We look for the biaxial strain in the (010) plane at which Te2H3C4NO (P-1) has an in-plane stress of -0.33 GPa, within 0.06 GPa, using r2SCAN+D3(BJ) calculations in the unnamed plane-wave code. Calculations are available only at the following settings: -2, -1, +1 and +2 %.

We start at +2 % and obtain 0.39 GPa. The value so far is too high. Since more stretching needs more tensile stress, the next run moves to +1 %, which gives 0.25 GPa. The last two runs, joined by a straight line, point to about -3.1 %. The run at -2 %, the nearest setting, gives -0.82 GPa. From the last two runs, a linear estimate gives about -0.6 %. The closest available setting, -1 %, yields -0.36 GPa. The search is complete, since the result now meets the target of -0.33 GPa within the tolerance. It used four runs.